Finding the biaxial strain in the (001) plane that gives Sc2HfGeO7 (Cm) the mean nearest-neighbour distance we want

Our task is to find the biaxial strain in the (001) plane at which Sc2HfGeO7 (Cm) has a mean nearest-neighbour distance of 1.8881 Å, within 0.0006 Å. We shall do this by running PBE calculations in VASP 6.6.1. Only the following settings are available for the runs: -1, 0, +1 and +2 %.

Starting at 0 %, we obtain 1.8917 Å.

At the moment the value is too high. It helps to recall that stretching a crystal usually moves its atoms apart. Following this, we choose -1 %, and the result is 1.8881 Å. This is within the tolerance, so the search ends here.